The aim is to find the biaxial strain in the (10-10) plane for which NbMo3N4 (P-6m2) has a volume per atom of 10.33 Å³, with a tolerance of 0.03 Å³. Each run is a calculation with PET-OMat-S in UPET. Keep in mind that runs exist for -2, -1, 0, +1 and +2 % only.

The first run, at -2 %, gives 10.07 Å³. We know that stretching a crystal usually gives it more volume. With the value too low, the next run uses -1 % and gives 10.20 Å³.

From a linear estimate based on the last two runs, the target should lie at about 0.0 %. Running at 0 %, the closest available setting, gives 10.33 Å³. This meets the target within the tolerance. In total the search took three runs.